Crystals that contain zinc: screening by band gap

Goal: which of 12 crystals that contain zinc has a band gap of 1.504 eV, within 0.100 eV? Band gap calculated one candidate at a time, with r2SCAN in the unnamed plane-wave code.

Table of candidates with their known mean atomic mass:

```
candidate,mean atomic mass (u)
MgZn2Ge3O6 (P3m1),39.08
Zn4Se3S (Pm-3m),66.31
ZnCd (CsCl type),88.89
Mg2ZnO3 (P6_3/mmc),27.00
ZnAlCuP2 (Pmmm),43.57
TiZnTeC (R3m),63.21
MgZn4CdO6 (Cm),41.19
TiZnCu2Se2S2 (C2),57.80
ZnSiP2 (I-42d),38.85
ZnPbF4 (Cmc2_1),58.10
HfZnBi (P4/mmm),150.95
ZnBe3Te2S2 (R3m),51.47
```

Among crystals that contain zinc, earlier results link a higher mean atomic mass to a smaller band gap in most cases. The choice follows this.

Started with ZnAlCuP2. Got 0.000 eV.

Too low a result points to a lower mean atomic mass, and Mg2ZnO3, at 27.00 u, is calculated next, yielding 2.767 eV.

From the last two results, a straight line points to a mean atomic mass of about 34.56 u. Ran ZnSiP2 (38.85 u): 1.549 eV.

That matches the target of 1.504 eV. This is the crystal we looked for.